**Setting the mean nearest-neighbour distance of Zn2Cd4Te3Se3 (Cm) by means of the strain along [010] under uniaxial stress**

To find the strain along [010] under uniaxial stress that gives Zn2Cd4Te3Se3 (Cm) a mean nearest-neighbour distance of 2.6224 Å within 0.0006 Å, I ran a series of PBE calculations with VASP. I could run the calculations only at the following settings: -3.6, -2.4, -1.2 and 0 %.

The starting point was 0 %, where the value came out as 2.6304 Å. The last result was too high, and because stretching a crystal usually moves its atoms apart, the following run used −2.4 %. It returned 2.6225 Å. This falls within the tolerance, and the search was complete.